Picking a crystal from crystals that contain germanium by its band gap

Among 12 crystals that contain germanium, I wanted one with a band gap of 1.922 eV, to within 0.070 eV. The band gap was calculated with HSE06 in the unnamed plane-wave code for one candidate at a time. The crystal structures were relaxed with rVV10 before these calculations.

Known mean atomic mass of the candidates:

| candidate | structure | mean atomic mass (u) |
|---|---|---|
| Ge7SnTe4 | Cm | 94.79 |
| Ge2As2Te5 | P-3m1 | 103.68 |
| Y2Ge2Te5 | P-3m1 | 106.79 |
| In3GeSbS7 | P3m1 | 63.61 |
| GeBiSbTe4 | R3m | 130.54 |
| GeO | P4/nmm | 44.31 |
| GeS | Pnma | 52.34 |
| GeSn3O4 | Cm | 61.59 |
| MgGeO2 | P4/nmm | 32.23 |
| GeSb2Te2S2 | R3m | 90.78 |
| GeBi4Te7 | P-3m1 | 150.15 |
| GeBi3SbS7 | P3m1 | 87.15 |

Among crystals that contain germanium, a higher mean atomic mass has mostly gone with a smaller band gap in earlier results, so I let that guide which candidate to try.

The first candidate is In3GeSbS7, and its band gap comes out as 1.100 eV. To bring the value up I chose MgGeO2, with a lower mean atomic mass (32.23 u). It gives 2.147 eV. The linear estimate from the last two points gives a mean atomic mass of about 38.97 u. Of the remaining crystals, GeO comes closest at 44.31 u, with 1.896 eV. This crystal is the match, and the search is finished after three runs.